The question taken up next concerns Mn2P2O7 (C2/m): which biaxial strain in the (100) plane gives it a density of 3.835 g/cm³, to within 0.005 g/cm³? It is settled by calculations with LDA in GPAW 26.7.0. Calculations are available at -1, -0.5, 0, +0.5 and +1 % and at no other settings.

At +1 %, the starting point, the result is 3.822 g/cm³.

With the current result too low, the next step follows from the fact that stretching a crystal usually lowers its density. That step is 0 %, and its value is 3.867 g/cm³.

The linear estimate from the last two runs is about +0.71 %, and the nearest available setting, +0.5 %, yields 3.845 g/cm³.

For the target of 3.835 g/cm³, the search ends without a match. The adjacent settings +0.5 % and +1 % fall on either side of it, neither within the tolerance. Closest is +0.5 %, at 3.845 g/cm³, and a straight line between the two results meets the target near +0.72 %.